TaCuN2 (R-3m): determination of the biaxial strain in the (10-10) plane that yields a specified volume per atom

For TaCuN2 (R-3m), the biaxial strain in the (10-10) plane was sought at which the volume per atom equals 12.350 Å³ to within 0.030 Å³, using GPAW with PBE. Runs can be carried out at -1.6, -0.8, 0, +0.8 and +1.6 % and at no other settings.

At +0.8 %, the first calculation yielded 12.789 Å³. It is known that stretching a crystal usually gives it more volume. Because the current value is too high, 0 % was chosen next, and it yielded 12.645 Å³. From a straight line through the last two points, the target is expected at approximately -1.64 %, so the nearest available setting, -1.6 %, was used next, giving 12.365 Å³. This is within the tolerance of the target, and the search was ended after three runs.